Runs with PBEsol in VASP 6.6.1 determine at which share of Al replaced by Ti the lattice parameter a of Al2O3 (R-3c) equals 4.96 Å, within 0.01 Å. For this question, the workflow performs runs at 0, 25, 50, 75 and 100 % and at no intermediate setting.

The search begins at 75 %, with a result of 4.99 Å. To find the direction after a result above the target, we run at 100 % and obtain 5.04 Å. A straight line through the last two runs reaches the target at about 60 %. The nearest available setting is 50 %, which gives 4.96 Å. This value falls within the tolerance, and the search concludes.